# Searching crystals with the cubic perovskite structure for a target mean nearest-neighbour distance

The aim is a mean nearest-neighbour distance of 2.229 Å (within 0.008 Å) among 10 crystals with the cubic perovskite structure. r2SCAN+rVV10 calculations in VASP treat one candidate at a time.

Below, the candidates are listed with their known mean atomic mass.

| candidate | mean atomic mass (u) |
|---|---|
| SrTiO3 | 37 |
| SrGeO3 | 42 |
| TiBiO3 | 61 |
| CaGeO3 | 32 |
| FeBiTe3 | 130 |
| SrMnO3 | 38 |
| KNbO3 | 36 |
| BaMoO3 | 56 |
| LaAlO3 | 43 |
| BaGeO3 | 52 |

Among crystals with the cubic perovskite structure, a higher mean atomic mass has mostly gone with a larger mean nearest-neighbour distance in earlier results. The choice of candidates follows this trend.

First in line is FeBiTe3, with a mean nearest-neighbour distance of 2.793 Å. Since the value is too high, BaGeO3 is tried next, having a lower mean atomic mass of 52 u. It yields 2.116 Å. Following a straight line through the last two results points to a mean atomic mass of roughly 65 u. The nearest candidate, TiBiO3 with 61 u, gives 2.127 Å. Combining the completed calculations with the search criterion places the mean atomic mass of the sought crystal between 61 u and 130 u. None of the untested candidates lies within this window. Among the crystals computed so far, TiBiO3 came closest, with 2.127 Å.